The density of BN (wurtzite) as a function of biaxial strain in the (10-10) plane

At what biaxial strain in the (10-10) plane does BN (wurtzite) attain a density of 3.665 g/cm³, to within 0.010 g/cm³? Calculations with PBEsol in GPAW 26.7.0 are used to answer this. Within this study, a crystal can be evaluated at -3.6, -2.4, -1.2 and 0 % only.

Starting at 0 %, one obtains 3.510 g/cm³. So far the value is too low. It is known that stretching a crystal usually lowers its density. The search therefore moves to -1.2 %, and the result is 3.587 g/cm³. A linear estimate from the two latest runs gives approximately -2.4 %. The nearest available setting is -2.4 %, where the result is 3.665 g/cm³. The result lies within the tolerance, so the search is concluded.